### ZnCu2GeTe4 (I-42m): density as controlled by biaxial strain in the (100) plane

Target: a density of 5.66 g/cm³ ± 0.01 g/cm³ for ZnCu2GeTe4 (I-42m). The setting varied is biaxial strain in the (100) plane, and each run is a PET-OMat-S calculation in UPET 0.3.1. The available settings are limited to -1, 0, +1 and +2 %.

Starting at −1 %, the value obtained is 5.80 g/cm³.

The current value is too high, and stretching a crystal usually lowers its density. The search therefore continued with +1 %, which produced 5.70 g/cm³.

Drawing a straight line through the last two results puts the target near +1.8 %. At +2 %, the nearest setting available, the value is 5.66 g/cm³.

The result falls within the tolerance, which completes the search.

For reference, the runs are summarised below in the order in which they were performed.

| strain (%) | density (g/cm³) |
|---|---|
| −1 | 5.80 |
| 1 | 5.70 |
| 2 | 5.66 |